Finding the right biaxial strain in the (100) plane for a chosen mean nearest-neighbour distance in Sc3AlGa2N6 (Cm)

We look for the biaxial strain in the (100) plane that gives Sc3AlGa2N6 (Cm) a mean nearest-neighbour distance of 2.003 Å, within 0.001 Å. Each run is a PBE calculation in Quantum ESPRESSO 7.5. Runs were possible at a fixed set of settings only. These were -0.8, 0, +0.8 and +1.6 %.

We start at 0 %. The result is 1.988 Å.

The current value is too low. Here the physics helps, since stretching a crystal usually moves its atoms apart. The next setting is therefore +1.6 %. It gives 2.003 Å. The value is within the tolerance. No further runs are needed.